## Screening crystals that contain germanium by bulk modulus

Which of 11 crystals that contain germanium has a bulk modulus of 59.38 GPa, within 7.00 GPa? The bulk modulus is calculated one candidate at a time with PBE in the unnamed plane-wave code.

The following table gives the mean nearest-neighbour distance of every candidate. The values come from earlier calculations.

```
candidate,structure,mean nearest-neighbour distance (Å)
GeSe2,I-42d,2.401
Si2Ge3Pb,Cm,2.474
Si7Ge,P-43m,2.377
GeC2O6,C2,1.428
CoIrSiGe,P2_1,2.390
Ge3Se2S,Immm,2.768
ZrHfSiGe,Pmma,2.740
SiGe6Sn5,P31m,2.576
In4Si3GeO14,R-3m,1.897
Ni2SiGe,Pmc2_1,2.316
Hf2SiGeO8,Cmmm,1.889
```

Among crystals that contain germanium, earlier results link a larger mean nearest-neighbour distance to a lower bulk modulus in most cases. We use this to choose. The search begins with Ni2SiGe. The calculated bulk modulus is 148.92 GPa. This is too high. A crystal with a larger mean nearest-neighbour distance is next: ZrHfSiGe, with 2.740 Å. It gives 113.11 GPa. Too high. Next is Ge3Se2S, whose mean nearest-neighbour distance is larger at 2.768 Å. The result is 59.38 GPa. This crystal is the one that was looked for.